The question here is simple: which biaxial strain in the (10-10) plane gives Al3Ga2InN6 (P3m1) a density of 5.090 g/cm³, to within 0.010 g/cm³? We answer it step by step with PET-OMat-S+D3(BJ) calculations in UPET. You cannot pick any setting you like, though. A run can be carried out at -2.4, -1.6, -0.8 and 0 % only.

Starting at 0 %, we obtain 5.000 g/cm³. With the value currently too low, we can use the fact that stretching a crystal usually lowers its density. This points us to −0.8 %, which gives 5.055 g/cm³. Using a linear estimate based on the last two runs, the target should lie at about −1.31 %. We try −1.6 %, the nearest available setting, which gives 5.110 g/cm³. Neither −1.6 % nor −0.8 % gives a result within the tolerance, even though the target of 5.090 g/cm³ lies between them and they are adjacent settings. The closest result is 5.110 g/cm³, from −1.6 %. If we join the two results with a straight line, the target is reached at about −1.31 %.

For reference, here are all of the runs from this example, in the order we made them.

| strain (%) | density (g/cm³) |
|---|---|
| 0 | 5.000 |
| −0.8 | 5.055 |
| −1.6 | 5.110 |